Which pressure brings the density of RhO2 (rutile) to 7.343 g/cm³, give or take 0.008 g/cm³? The answer comes from PBEsol calculations in SIESTA 5.4.2. No values are stored for settings other than 0, 1.5, 3 and 6 GPa.

The search opens with a run at 0 GPa, which gives 7.267 g/cm³. So far the result is too low, and pressure raises the density. This points to 3 GPa as the next setting. It gives 7.343 g/cm³. With the target of 7.343 g/cm³ met within the tolerance, the search ends.